## Finding a match in formation energy among crystals that contain silicon

The question is which of 13 crystals that contain silicon has a formation energy of -2.98 eV/atom, within 0.10 eV/atom. I calculated the formation energy with SevenNet-0 in SevenNet 0.13.0, one candidate at a time. From earlier calculations we already know the mean nearest-neighbour distance of every candidate:

```
candidate   structure  mean nearest-neighbour distance (Å)
HfCoNiSi2          C2                                2.368
ZrHfSi2O8       P-4m2                                1.895
ZrSi2O6            C2                                1.671
HfSiO4           P2_1                                1.732
Ti2SiSnO8        Pmmm                                1.919
Ni3IrSi3Ge         Pm                                2.350
MgCdSi          I-4m2                                2.755
HfSiSn2O8        Immm                                1.925
ZnCdSi2O6        C2/c                                1.737
HfTiSi4          P2/c                                2.577
Sr3YSi8           R32                                2.630
ZrNbSi4          C2/m                                2.548
SiGe3           P-4m2                                2.446
```

For crystals that contain silicon, earlier results suggest that those with a larger mean nearest-neighbour distance mostly have a higher formation energy too. That helps narrow down which candidate to try.

Sr3YSi8 comes first, at -0.39 eV/atom. That's above the target. Next is ZnCdSi2O6, whose mean nearest-neighbour distance is smaller at 1.737 Å, and it gives -2.20 eV/atom. That's too high, so next is a crystal with a smaller mean nearest-neighbour distance: ZrSi2O6, at 1.671 Å. It gives -2.94 eV/atom. This crystal fits -2.98 eV/atom, which means the search is over after three runs.